Using UPET 0.3.1 with PET-OMat-S, the bulk modulus was computed candidate by candidate to find which of 12 crystals that contain titanium comes to 134.4 GPa within 6.0 GPa. The volume per atom of each candidate, known from earlier calculations, is listed in the following table.

| candidate | volume per atom (Å³) |
|---|---|
| TiNb4Ru5 (P4/mmm) | 15.8 |
| TiAlN2 (P3m1) | 11.5 |
| ZrTiSiGe (P2_1) | 17.0 |
| Ti2VMoSi4 (Pmm2) | 14.5 |
| Ti3CrAlN5 (Cm) | 9.2 |
| Hf2Ti4C5 (R-3m) | 12.7 |
| ScTiInC (P-6m2) | 16.8 |
| ZrTi3NbN5 (I4mm) | 10.5 |
| TiTaAg2 (P4/mmm) | 17.4 |
| YTiS3 (cubic perovskite) | 20.4 |
| Ti2NbAl3Co2 (Pmm2) | 14.6 |
| TiTaW2 (Cmm2) | 16.8 |

In earlier results for crystals that contain titanium, a larger volume per atom usually came with a lower bulk modulus. Candidates were selected with this in mind.

To begin, ZrTi3NbN5 is taken, giving a bulk modulus of 267.0 GPa.

Too high. A crystal with a larger volume per atom is chosen, ZrTiSiGe (17.0 Å³), and gives 132.8 GPa.

This crystal is therefore the one sought, and the search ends here.